**Tuning the minimum direct gap of InAlSb2 (R3m) by shear strain between [1-100] and [0001]**

This section records a search for the shear strain between [1-100] and [0001] at which the minimum direct gap of InAlSb2 (R3m) equals 0.79 eV to within 0.01 eV. All runs used r2SCAN in VASP. Only the settings 0, +2.25, +4.5 and +6.75 % are open to calculation here.

At +2.25 %, the first run gives 0.83 eV. Too high, but from one run alone I could not tell which way to move. A second run at +6.75 % gives 0.73 eV. A straight line through the last two runs reaches the target at about +4.0 %. The nearest setting available is +4.5 %, which gives 0.79 eV. The result meets the target of 0.79 eV within the tolerance, so the search ends after three runs.